# Searching crystals of three elements for a given maximum zone-centre phonon frequency without LO shift

The question is which of 12 crystals of three elements has a maximum zone-centre phonon frequency without LO shift of 402.49 cm⁻¹, within 20.00 cm⁻¹. The maximum zone-centre phonon frequency without LO shift is calculated with PBEsol in VASP, for one candidate at a time. The mean atomic mass is already known for all candidates. It is given in the table below.

\begin{tabular}{lr}
\hline
candidate & mean atomic mass (u) \\
\hline
TiNb2C3 (Immm) & 45 \\
ZrMoO5 (Pm) & 38 \\
ZrSnO4 (Cmmm) & 46 \\
LiNi2Sn (Heusler) & 61 \\
TiAlAu (half-Heusler) & 91 \\
Mg2AsI (R3m) & 63 \\
MgBeC4 (Cmmm) & 14 \\
LaSeF (P6\_3/mmc) & 79 \\
WMo2Si6 (C222) & 60 \\
Nb6BiSb (Pm-3) & 111 \\
AlGa3P4 (P-43m) & 45 \\
Cd3Te2Se (Imm2) & 112 \\
\hline
\end{tabular}

Earlier results for crystals of three elements show that those with a higher mean atomic mass mostly have a lower maximum zone-centre phonon frequency without LO shift. This guides the choice.

The search begins with AlGa3P4, which gives 430.10 cm⁻¹.

This lies above the target. A crystal with a higher mean atomic mass is tried next: ZrSnO4, at 46 u. The result is 744.57 cm⁻¹.

For ZrSnO4, the value moved away from the target, against the rule. The mean atomic mass alone does not decide the result. The search continues. Being too high, the result calls for a higher mean atomic mass. LiNi2Sn, with 61 u, gives 410.67 cm⁻¹.

This crystal is the one sought. The search took three runs.